The question was at which share of Ga replaced by Al the band gap of Ga5InN6 (Cm) reaches 3.573 eV, within 0.070 eV. It was answered by calculations with HSE06@PBE in GPAW. The crystal structures had been relaxed with PBEsol before these calculations were made. Only 0, 20, 60, 80 and 100 % are available as settings for these runs.

A value of 2.424 eV was obtained from the first run, at 0 %. Since the first run already used an extreme setting and its value came out too low, the search could only continue in one direction. The next run was made at 60 %, which gave 3.330 eV.

By a linear estimate through the last two runs, about 76 % would be needed. At 80 %, the nearest setting available, 3.581 eV was obtained. This agrees with the target of 3.573 eV within the tolerance. In total, three runs were made.